## Looking for the strain along [001] under uniaxial stress that gives Si2GeSnO8 (P1) the wanted band gap

Looking for the strain along [001] under uniaxial stress that puts the band gap of Si2GeSnO8 (P1) at 2.967 eV to within 0.005 eV, using PBEsol calculations in GPAW 26.7.0. Before these calculations, all structures had been relaxed with PBE. The available settings are limited to -0.8, 0, +0.8 and +1.6 %, and the answer must be sought among these.

Starting point +0.8 %, result 2.909 eV. That falls short, but one run isn't enough to pick a direction. At +1.6 % we get 2.868 eV. From a straight line through the two latest results, the target should be near -0.33 %. At 0 %, the closest option, the result is 2.944 eV. The linear estimate says about -0.48 %. We ran the nearest available setting, -0.8 %, and got 2.970 eV. That matches 2.967 eV within the tolerance. Search finished.